## Search among crystals that contain gallium for a crystal with the wanted Young's modulus

We are looking for a crystal with a Young's modulus of 115.9 GPa, give or take 4.0 GPa, among 12 crystals that contain gallium. Each candidate is calculated in turn with r2SCAN, using VASP 6.6.1. From earlier work, the formation energy of each candidate is as follows.

| candidate | structure | formation energy (eV/atom) |
|---|---|---|
| Sc3GaO | Pm-3m | −1.66 |
| LaGa3 | Cu3Au type | −0.48 |
| Ga5InAs6 | P3m1 | −0.43 |
| Al2Ga2SbAs3 | Cmm2 | −0.43 |
| AlGa3SbAs3 | R3m | −0.40 |
| Ga4AsP3 | Pm | −0.49 |
| GaInAs2 | P4/mmm | 0.19 |
| AlGaIn2Sb2As2 | Pmm2 | −0.31 |
| GaP | rock salt | −0.02 |
| GaIn3H12 | R-3m | 0.26 |
| MgAlGaO4 | Imma | −2.86 |
| Al2GaCd3As3Se3 | Cm | −0.64 |

Among crystals that contain gallium, a higher formation energy has mostly gone with a lower Young's modulus in earlier results. The search uses this as a guide.

The first candidate is GaIn3H12, and its Young's modulus comes out as 57.1 GPa. Too low. Moving to a lower formation energy, we try Al2GaCd3As3Se3 (−0.64 eV/atom), which gives 74.0 GPa. Since that is too low, Sc3GaO is run next for its lower formation energy (−1.66 eV/atom). It gives 178.2 GPa. Search ended with nothing in range. To reach 115.9 GPa, the crystal would need a formation energy somewhere between −1.66 eV/atom and −0.64 eV/atom, judging by the results so far and the rule we have followed. No untried candidate falls there. Best result: 74.0 GPa, for Al2GaCd3As3Se3.